Question: at which biaxial strain in the (111) plane does the in-plane stress of Si7C (P-43m) reach −4.23 GPa, within 0.40 GPa? Calculations with Tersoff in LAMMPS 22 Jul 2025 answer it. Runs are possible only at -1.6, -0.8, +0.8 and +1.6 %.

At +0.8 %, the first run gives 1.95 GPa. The current result is too high. This points to −0.8 %, because more stretching needs more tensile stress, and the run at −0.8 % gives −2.02 GPa. A straight line through the two latest runs hits the target at about −1.69 %. At −1.6 %, the nearest available setting, the result is −4.10 GPa. With this result inside the tolerance, the search is complete.